### Dependence of the band gap of GeO2 (Pbcn) on biaxial strain in the (001) plane

At which biaxial strain in the (001) plane does the band gap of GeO2 (Pbcn) come to 3.034 eV, within 0.020 eV? We answer this with r2SCAN calculations in the unnamed code. Calculations are available only at -1.5, -0.75, 0, +0.75 and +1.5 %.

At 0 %, the first calculation yields 2.812 eV. A single run leaves the direction open, and the value is below the target. We therefore calculate at +1.5 % as well and obtain 2.604 eV.

A straight line through the two most recent points meets the target near -1.60 %. The run at -1.5 %, the nearest possible setting, yields 3.026 eV. This result lies within the tolerance, which ends the search after three runs.